## Dependence of the transverse strain of LiAgCl2 (R-3m) on strain along [0001] under uniaxial stress

A search was made for the strain along [0001] under uniaxial stress that brought the transverse strain of LiAgCl2 (R-3m) to -0.20 %, within 0.04 %, using calculations with PBEsol in GPAW. The calculations were restricted to -1, -0.5, +0.5 and +1 %, and no other settings were available.

The initial setting was -1 %, for which 0.42 % was obtained. The current value was too high, and because a crystal that is stretched in one direction usually shrinks across it, the search turned to the side this implied. At +0.5 % the result was -0.22 %.

This met the target of -0.20 % within the tolerance, and no further runs were made. Interpolation between the runs indicated that exactly -0.20 % would be reached at about +0.453 %.